Target for this search: a minimum optical phonon frequency of 89.0 cm⁻¹, within 5.0 cm⁻¹, among 8 crystals of space group Pbcn that contain oxygen. Candidates are calculated in turn with PBEsol in VASP.

The table gives the known mean atomic mass of every candidate.

```
candidate  mean atomic mass (u)
TaAlO4                     45.3
PbO2                       79.7
Al2O3                      20.4
ZrO2                       41.1
SiO2                       20.0
GeO2                       34.9
SnO2                       50.2
NbAlO4                     30.6
```

Guiding the choice is a rule from earlier results for crystals of space group Pbcn that contain oxygen: as mean atomic mass rises, minimum optical phonon frequency mostly falls.

A first calculation on PbO2 yields 77.2 cm⁻¹. The value lies below the target. A candidate with a lower mean atomic mass is needed. TaAlO4, at 45.3 u, gives 88.2 cm⁻¹. That matches 89.0 cm⁻¹ closely enough, so the search stops after two runs.